## Electron affinity across films that contain phosphorus: looking for a match to the target

We looked for a crystal among 11 films that contain phosphorus whose electron affinity is 4.41 eV, within 0.05 eV, calculating one candidate at a time using PBE in ABINIT.

The table lists the band gap of the candidates, as obtained in earlier calculations.

| candidate | crystal structure | film | band gap (eV) |
|---|---|---|---|
| AlGa2P3(11-20) | P3m1 | 5.8 Å | 0.539 |
| In2AsP(11-20) | P3m1 | 8.6 Å | 1.196 |
| BP(110) | zinc blende | 8.0 Å | 0.559 |
| InBP2(11-20) | R3m | 7.4 Å | 0.589 |
| AlGa2P2N(010) | Cm | 3.7 Å | 2.200 |
| ScAl2P3(11-20) | P-6m2 | 3.6 Å | 0.504 |
| Al4GaP5(11-20) | R3m | 7.8 Å | 1.390 |
| Al2Ga3P5(11-20) | R3m | 3.9 Å | 2.043 |
| Al5As2P3(11-20) | R3m | 7.9 Å | 1.291 |
| Al2Ga2AsP3(010) | Cm | 3.9 Å | 2.040 |
| In3SbP2(010) | Imm2 | 13.1 Å | 0.392 |

Among films that contain phosphorus, a larger band gap has mostly gone with a smaller electron affinity in earlier results, and the search uses this. The search begins with Al2Ga2AsP3(010), which gives 3.76 eV. The value falls short, which points to a crystal with a smaller band gap. Next is In2AsP(11-20) (1.196 eV), giving 4.04 eV. That is too low, so a crystal with a smaller band gap comes next: InBP2(11-20), with a band gap of 0.589 eV. It gives 4.38 eV. This crystal is the one we were looking for, so the search stops here.